I wanted to know at which pressure the volume per atom of K2ZrWO6 (P4/mmm) reaches 13.60 Å³, within 0.04 Å³. I answered this with calculations using PBE in SIESTA. Only the settings 0, 3, 6, 9 and 12 GPa are open to calculation here.

A first calculation at 9 GPa gives 12.93 Å³. So far the value is too low. Since pressure lowers the volume per atom, I moved to 6 GPa, which gives 13.13 Å³. A straight line through the last two runs reaches the target at about -1.0 GPa. The nearest setting available is 0 GPa, which gives 13.62 Å³. This is within the tolerance, so I ended the search here.